Screening crystals of space group P3m1 for a target minimum direct gap

The target is a minimum direct gap of 1.58 eV, within 0.04 eV, among 8 crystals of space group P3m1. The minimum direct gap is obtained for one candidate at a time from HSEsol calculations in VASP. The calculations were performed on structures relaxed beforehand with PBE+D3(BJ).

The following table gives the mean atomic mass of every candidate, which is known in advance.

| candidate | mean atomic mass (u) |
|---|---|
| ScGaS3 | 42.2 |
| ScAlO3 | 24.0 |
| Ga3InSe2S2 | 68.3 |
| Zn2PCl | 49.3 |
| CuBiSbCl | 107.4 |
| CuBiAsCl | 95.7 |
| CuBiPCl | 84.7 |
| AlGa2InSe4 | 74.6 |

Earlier results for crystals of space group P3m1 show that those with a higher mean atomic mass mostly have a smaller minimum direct gap. This guides the choice of candidates.

1. For Ga3InSe2S2, the first candidate, the calculated minimum direct gap is 1.72 eV.
2. Since the value is too high, a candidate with a higher mean atomic mass follows, namely AlGa2InSe4 with 74.6 u. The calculation gives 1.60 eV.

This crystal is the one looked for, and no further candidates need to be examined.